This search looks for a crystal with a substitution energy of 10.604 eV, within 0.200 eV, among 14 silver-doped crystals. The substitution energy is calculated with r2SCAN in the unnamed plane-wave code, one candidate at a time.

For each candidate, the distance to the site's neighbours is already known from earlier calculations. The table shows these values.

```
candidate,crystal structure,defect,mean distance to neighbours (Å)
AuSb2,Pa-3,"Ag-doped, cell of 24 atoms",2.81
Zn7CdS8,P3m1,"Ag-doped, cell of 64 atoms",2.47
Co2CuS4,spinel,"Ag-doped, cell of 28 atoms",2.38
CoCuSi4,R-3m,"Ag-doped, cell of 24 atoms",2.53
MgZn5O6,P3m1,"Ag-doped, cell of 36 atoms",2.23
MgCN2,R-3m,"Ag-doped, cell of 64 atoms",2.36
LiCl,rock salt,"Ag-doped, cell of 54 atoms",2.69
TiZnO3,R-3,"Ag-doped, cell of 40 atoms",2.24
TaPd3,I4/mmm,"Ag-doped, cell of 36 atoms",2.80
FeNiSb,R3m,"Ag-doped, cell of 24 atoms",2.68
Si3N4,P6_3/m,"Ag-doped, cell of 42 atoms",2.03
CdGeAs2,I-42d,"Ag-doped, cell of 40 atoms",2.57
AlPt,P2_13,"Ag-doped, cell of 32 atoms",2.69
Ti2PdPt9,P4/mmm,"Ag-doped, cell of 24 atoms",2.81
```

The choice of candidates is guided by earlier results for silver-doped crystals. In these, the substitution energy is mostly lower when the distance to the site's neighbours is larger.

The first calculation is for Ag-doped MgCN2. The substitution energy is 5.521 eV.

Since the value is too low, the next crystal needs a smaller distance to the site's neighbours. Ag-doped MgZn5O6 has a distance to the site's neighbours of 2.23 Å. Its calculated value is 4.170 eV.

The rule of thumb fails for Ag-doped MgZn5O6, whose result moved away from the target. This shows that the distance to the site's neighbours does not explain everything. The search proceeds. Since the value is too low, the next crystal needs a smaller distance to the site's neighbours. Ag-doped Si3N4 has a distance to the site's neighbours of 2.03 Å. Its calculated value is 10.496 eV.

Its result matches the target of 10.604 eV within the tolerance. This crystal is the one sought.